The task is to find which of 14 films with (010) faces that contain germanium has a surface energy of 0.82 J/m², within 0.07 J/m². The surface energy is calculated for one candidate at a time with PET-OMAD-S in UPET 0.3.1. Values of mean nearest-neighbour distance for each candidate, from earlier calculations, are listed below.

| candidate | crystal structure | film | mean nearest-neighbour distance (Å) |
|---|---|---|---|
| Ge2SiN4(010) | P2_1/m | 4.5 Å | 1.73 |
| Ca2AgGe(010) | Amm2 | 7.7 Å | 2.81 |
| Ba2Si3Ge(010) | Imm2 | 7.1 Å | 2.66 |
| Mo2Si3Ge(010) | Amm2 | 6.8 Å | 2.56 |
| Si2GeC5(010) | Cm | 7.5 Å | 1.68 |
| SrZrAl2Ge2(010) | Imm2 | 6.4 Å | 2.63 |
| PtGe(010) | Pnma | 5.6 Å | 2.47 |
| PdGe(010) | Pnma | 7.1 Å | 2.46 |
| Pd5PtGe3(010) | Amm2 | 5.8 Å | 2.47 |
| Si3Ge3SnC(010) | Cm | 3.8 Å | 2.18 |
| Sc2GeTe3Se(010) | Imm2 | 5.8 Å | 2.70 |
| Pt2SiGe(010) | P2_1/m | 5.5 Å | 2.41 |
| Ga2SiGeO7(010) | Cm | 12.2 Å | 1.73 |
| Pd2SiGe(010) | Pmc2_1 | 12.6 Å | 2.43 |

Earlier results show that surface energies of films with (010) faces that contain germanium mostly fall as their mean nearest-neighbour distances rise. The choice of candidates follows this.

First run: Sc2GeTe3Se(010), with a surface energy of 0.25 J/m².

Below target. Next is Pt2SiGe(010), with a smaller mean nearest-neighbour distance (2.41 Å). Result: 1.49 J/m².

A linear estimate from the last two results gives a mean nearest-neighbour distance of roughly 2.57 Å. The closest remaining candidate is Mo2Si3Ge(010) (2.56 Å), with a result of 2.04 J/m².

The result for Mo2Si3Ge(010) moved away from the target, contrary to the rule of thumb, so the mean nearest-neighbour distance is not the only factor. The search continues. Since the value is above the target, Ba2Si3Ge(010) is chosen next for its larger mean nearest-neighbour distance of 2.66 Å. It yields 0.73 J/m².

From a straight line through the two most recent results, the target lies at a mean nearest-neighbour distance of about 2.65 Å. The next run is therefore SrZrAl2Ge2(010) (mean nearest-neighbour distance 2.63 Å), giving 0.86 J/m².

The crystal therefore matches the target, and no further candidates are needed.